**Setting the biaxial strain in the (001) plane to reach a target band gap in SnO2 (rutile)**

We sought the biaxial strain in the (001) plane at which the band gap of SnO2 (rutile) reaches 2.346 eV, within 0.020 eV. The band gap was calculated with HSEsol in VASP 6.6.1. Before these calculations, the structures were relaxed with PBE. Only -2, -1, 0, +1 and +2 % are available as settings for the runs.

We started at 0 %. This gives 2.254 eV.
This is too low. To find the direction, we made a second run at +2 %, which gives 2.085 eV.
A straight line through the last two runs reaches the target at about -1.1 %. The nearest available setting is -1 %, which gives 2.350 eV.
This meets the target within the tolerance. The search required three runs.